Screening films that contain indium for a chosen value of ionisation energy

Among 12 films that contain indium, we look for one whose ionisation energy is 5.007 eV, allowing 0.070 eV. Each candidate's ionisation energy is calculated in turn using RPBE in SIESTA 5.4.2. The geometries were taken from an earlier relaxation with PBEsol, a method different from the one used here. Earlier calculations provide the band gap for each of the candidates, which we collect in the table below.

| candidate | crystal structure | film | band gap (eV) |
|---|---|---|---|
| AlIn2Cu3O6(100) | C2/m | 5.1 Å | 1.155 |
| AlIn3P4(11-20) | P3m1 | 8.1 Å | 1.902 |
| YSc2InN4(100) | I4/mmm | 9.3 Å | 0.991 |
| ScGaInN3(11-20) | P3m1 | 9.5 Å | 0.196 |
| AlIn2AsP2(11-20) | P3m1 | 8.2 Å | 1.352 |
| AlGa3In2As6(10-10) | P31m | 18.4 Å | 0.968 |
| Ga4InSb5(11-20) | R3m | 8.8 Å | 0.738 |
| AlInO3(010) | Cc | 12.1 Å | 2.229 |
| GaInAs2(11-20) | R3m | 4.2 Å | 1.774 |
| AlInSbP(11-20) | R3m | 4.2 Å | 1.786 |
| ScInN2(010) | Pna2_1 | 10.6 Å | 1.838 |
| Y2AlInN4(11-20) | P3m1 | 5.4 Å | 1.040 |

Among films that contain indium, a larger band gap has mostly gone together with a higher ionisation energy in earlier results. This trend, which we apply only within films that contain indium, guides our choice.

The first candidate is Y2AlInN4(11-20), whose ionisation energy comes out at 3.422 eV. That is too low, so the next candidate should have a larger band gap: AlIn3P4(11-20), with 1.902 eV, which gives 5.281 eV. Taking the last two results as points on a straight line places the target at a band gap near 1.775 eV. With 1.774 eV, GaInAs2(11-20) is the nearest remaining candidate. It gives 4.964 eV. The search is thus finished after three runs, since this crystal is the one we set out to find.